In this exercise, we search 11 crystals that contain antimony for one with a volume per atom of 31.21 Å³, to within 0.60 Å³. Each candidate is calculated separately with PBE+D3(BJ) in GPAW. For every candidate, the mean atomic mass is known in advance. Here are the values:

```
candidate,structure,mean atomic mass (u)
BiSb3Te4Se2,Pm,124.3
Bi2Sb2Te5Se,Cm,137.8
VSbS4,P6_3/mmc,50.2
SnSb,rock salt,120.2
Sb2Te3,Pnma,125.3
NbSbH8,C2/m,22.3
Bi2Sb4Te6Se3,C2/m,127.2
AlGa2Sb2As,P3m1,80.8
Bi2Sb4Te9,P-3m1,136.9
SbAsTeSe2,P2/m,96.4
B5SbP6,Amm2,30.1
```

Among crystals that contain antimony, earlier results show the volume per atom mostly rising with the mean atomic mass: a higher mean atomic mass usually means a larger volume per atom. This guides the search.

1. We start with SbAsTeSe2. Its volume per atom is 25.84 Å³.
2. That is too low, so the next candidate should have a higher mean atomic mass: Sb2Te3, with 125.3 u. It gives 31.43 Å³.

That is close enough to the target of 31.21 Å³, so the search ends with this crystal after two runs.